## Setting the volume per atom of TiMoN2 (R-3m) through the pressure

Here is the question. At which pressure does the volume per atom of TiMoN2 (R-3m) reach 9.38 Å³, within 0.02 Å³? We answer it with PET-OMAD-S calculations in UPET 0.3.1. The catch is that runs exist for 0, 3, 6 and 12 GPa and for nothing in between.

We start at 0 GPa. The result is 9.56 Å³. The value came out too high. What we know is that pressure lowers the volume per atom. So 3 GPa is the sensible next step. It gives 9.47 Å³.

Use the last two points for a linear estimate. That gives about 6.0 GPa. The available setting nearest to it is 6 GPa, with 9.38 Å³. This is close enough to 9.38 Å³. We are done, after three runs.

Below is the full list of runs. Each row is one run, in the order it was made.

| pressure (GPa) | volume per atom (Å³) |
|---|---|
| 0 | 9.56 |
| 3 | 9.47 |
| 6 | 9.38 |